Calculations with LDA in VASP 6.6.1 were used to find the thickness of a hydrogen-capped film with (001) faces that brings the electron affinity of Si (diamond) to 3.64 eV within 0.03 eV. Atomic positions and cell parameters were taken from earlier relaxations with PBEsol. The computed settings are restricted to 4.1, 9.5, 14.9 and 20.4 Å.

The initial calculation at 20.4 Å yields 4.21 eV. A value that is too high at the very end of the range leaves only the settings on one side to be tried, and the search accordingly moved to 14.9 Å, where the result was 4.15 eV. The previous change moved the value toward the target without reaching it. Continuing in the same direction, the run at 9.5 Å gives 4.02 eV. The target has not yet been reached in this direction. A run further on, at 4.1 Å, gives 3.65 eV. This value lies within the tolerance of the target, and the search stops here.